**Pressure as a control on the lattice parameter c of InNi2Sb (Immm)**

For InNi2Sb (Immm), the question is which pressure yields a lattice parameter c of 6.2550 Å within 0.0070 Å. Calculations with PET-OMat-S, carried out in UPET, provide the answer. No settings other than 0, 2, 4, 6 and 8 GPa were considered in the runs.

Starting at 6 GPa, the result is 6.2846 Å.
The current value is too high, and the physics offers a clear guide here: pressure usually shortens the lattice parameters. Following this, the search turns to 8 GPa, where the value is 6.2548 Å.
With the result now inside the tolerance, the search ends. It required two runs in all.
An interpolation between the runs places the exact value of 6.2550 Å near 7.99 GPa.